**Screening of films that contain tin for a specified work function**

This memo sets out a search among 8 films that contain tin for a work function of 4.22 eV within 0.02 eV, calculating one candidate at a time with PBEsol in the unnamed plane-wave code.

Earlier calculations give the following values of mean nearest-neighbour distance for the candidates.

```
candidate,crystal structure,film,mean nearest-neighbour distance (Å)
AuSn2Sb2(001),C2/c,9.8 Å,2.76
CoNiAg4Sn2(100),–,"9 Å, Co at the surface",2.70
SiSn2Pb(010),P2_1/m,4.4 Å,2.77
Ti4GaSn(10-10),–,"8 Å, Sn at the surface",2.59
WGeSn(100),C2/m,17.3 Å,2.73
GeSn(100),C2/m,10.7 Å,2.71
AuSn4(010),Ccce,17.6 Å,2.84
CuAuPdSn2(11-20),P3m1,8.9 Å,2.64
```

For films that contain tin, previous results indicate that the work function is mostly smaller where the mean nearest-neighbour distance is larger. The choice of the next candidate follows this trend. SiSn2Pb(010) was calculated first and gives 4.12 eV. The value falls short of the target. We therefore moved to WGeSn(100), whose mean nearest-neighbour distance is smaller at 2.73 Å, and obtained 4.43 eV. From the last two results, a linear estimate puts the target at a mean nearest-neighbour distance of roughly 2.76 Å. Among those left, AuSn2Sb2(001) is nearest with 2.76 Å. It yielded 4.23 eV. The search is complete after three runs: AuSn2Sb2(001), with a value of 4.23 eV.